Which of 13 crystals that contain oxygen has a transverse speed of sound of 3.28 km/s, within 0.07 km/s? We calculate the transverse speed of sound with CHGNet 0.3.0 in the chgnet package, one candidate at a time. The following list shows the mean atomic mass, known for all candidates.

```
candidate,mean atomic mass (u)
Hf2WSiO8 (P2),58.07
BaZrFe2O6 (R3),43.62
Sr3CoIrO6 (R-3c),55.46
Hf2SiPbO8 (P2),60.02
Mg2NbO3 (P-3m1),31.59
W3MoO12 (Im-3m),52.47
CaCoCO2 (P4/mmm),28.60
Hf3WO8 (P1),70.61
NaMgVO4 (Cmcm),23.18
WSi3Pb3O12 (R3),56.93
La2CoO4 (I4/mmm),57.25
Li2TiTeO6 (Pmm2),28.53
Al2O3 (R-3),20.39
```

Earlier results for crystals that contain oxygen show a trend: as the mean atomic mass grows, the transverse speed of sound mostly falls. This trend steers the choice of the next candidate.

1. The first candidate is Li2TiTeO6, with a transverse speed of sound of 3.39 km/s.
2. That is too high, so the next candidate has a higher mean atomic mass: Mg2NbO3, at 31.59 u. It gives 2.73 km/s.
3. From a straight line through the last two points, the target falls at a mean atomic mass of about 29.04 u. We take CaCoCO2 (28.60 u), the nearest one left, and get 3.33 km/s.

This crystal is the one the search looks for, and the search ends after three runs.